The volume per atom of H2O (I4_1/amd) should come to 6.23 Å³, within 0.01 Å³. I searched for the biaxial strain in the (001) plane that does this, using PBE+D3(BJ) in Quantum ESPRESSO. The calculations can only be done at -1, -0.5, 0, +0.5 and +1 %, so those are the values to pick from.

The starting point was 0 %, which gave 6.33 Å³.

So far the value is too high. Since stretching a crystal usually gives it more volume, the next setting should be −1 %. It gives 6.23 Å³. This lies within the tolerance of the target. The search took two runs.